A search of sheets that contain zirconium for a specified work function

The task was to identify which of 10 sheets that contain zirconium has a work function of 4.877 eV within 0.050 eV. The work function was computed successively for individual candidates with PBE in GPAW. The mean nearest-neighbour distance of each candidate, known from earlier calculations, is listed in the following table.

| candidate | mean nearest-neighbour distance (Å) |
|---|---|
| Zr2Hf2Te3SeS4 | 2.65 |
| ZrTiTaSe6 | 2.61 |
| ZrTiSe2S2 | 2.52 |
| ZrNbWS6 | 2.47 |
| ZrSnBi2Br2 | 2.92 |
| ZrHfTe2S2 | 2.67 |
| Zr2PtSnTe8 | 2.81 |
| ZrHfTiSe6 | 2.63 |
| Zr2VSe6 | 2.61 |
| ZrHfBi2Br2 | 2.85 |

Earlier results for sheets that contain zirconium show that those with a larger mean nearest-neighbour distance mostly have a smaller work function. This trend was used to guide the choice among the candidates. We began with ZrNbWS6, for which the work function is 5.995 eV. As the result exceeds the target, we turned to a crystal with a larger mean nearest-neighbour distance, namely Zr2PtSnTe8 (2.81 Å), which yields 4.895 eV. As this value matches the target within the tolerance, the search ends with this crystal, after two runs in total.